Here is the search for a Debye temperature of 248.7 K, within 7.0 K, among 15 crystals of space group R-3m. The Debye temperature was calculated for one candidate at a time, with EAM in LAMMPS. Here are the volumes per atom of the candidates, as known from previous calculations:

| candidate | volume per atom (Å³) |
|---|---|
| Fe2NiPt | 11.96 |
| NiCu4 | 11.68 |
| FeCoNi2 | 11.12 |
| FeMo3 | 14.67 |
| Zr2Co3Ni | 13.77 |
| Ta2W4Mo | 16.37 |
| AgAu4 | 16.92 |
| AgMo | 17.41 |
| Co2Ni2Ag | 12.40 |
| CuAg | 14.94 |
| Zr2FeAu3 | 18.10 |
| Fe2CoNi | 11.26 |
| Fe4Pd3 | 13.20 |
| Ni3Pd | 12.10 |
| Ni6Pt | 11.43 |

Among crystals of space group R-3m, a larger volume per atom usually goes with a lower Debye temperature, at least in earlier results. That steered which candidates I picked.

I started with Zr2Co3Ni, which came out at 385.1 K. Since the result is above the target, I picked AgMo, whose volume per atom is larger, at 17.41 Å³. It came out at 258.1 K. Going by a straight line through the last two results, the target should lie at a volume per atom near 17.68 Å³. I chose Zr2FeAu3 (18.10 Å³), the closest of those not yet tried, and got 231.9 K. No luck, I'm sorry to say. The search is done, and whilst the results and the guiding rule suggest a volume per atom somewhere from 17.41 Å³ to 18.10 Å³, there isn't an untried candidate within those bounds. Of everything tested, AgMo came nearest, at 258.1 K.